Which of 10 crystals that contain lead has a formation energy of −2.558 eV/atom, within 0.100 eV/atom? The formation energy is calculated for one candidate at a time with PBE in GPAW 26.7.0.

Previously calculated volume per atom for each candidate:

```
candidate       structure  volume per atom (Å³)
Cs4SnPbSe6             Cm                 43.50
Cs4CaSn2PbBr12     I4/mmm                 40.99
ZrHf2Pb3O9           Cmm2                 14.74
BaTiSnPbO6         P4/nmm                 13.50
CsSnPbF5             Fmmm                 22.08
Si2Ge3Pb            I-4m2                 25.30
Ca3PbO              Pm-3m                 23.20
BaZr2TiPb2O9         P3m1                 14.17
BaSn2PbO6            Pmm2                 14.38
Cs4PbTeC              R3m                 58.51
```

Trend from earlier results, limited to crystals that contain lead: larger volume per atom, mostly higher formation energy. Candidates are picked accordingly.

For CsSnPbF5, the first candidate, the formation energy comes out as −2.380 eV/atom. Since the value is above the target, a candidate with a smaller volume per atom follows: ZrHf2Pb3O9, at 14.74 Å³. Result: −2.488 eV/atom. This is the crystal that was looked for, after two runs.